We want the biaxial strain in the (100) plane at which V2FeRu (P4/mmm) has a maximum atomic spin moment of 1.298 μB, give or take 0.006 μB. I used PBEsol in FLEUR to find it. I can only run it at -1.6, -0.8, 0, +0.8 and +1.6 %.

The first run, at 0 %, gives 1.267 μB.

The value is below the target. With a single run the direction is unclear, so I tried -1.6 %. That gives 1.195 μB.

A linear estimate through the last two runs points to about +0.69 %. +0.8 % is the nearest setting available, and it gives 1.297 μB.

That result meets the target within the tolerance. No further runs are needed.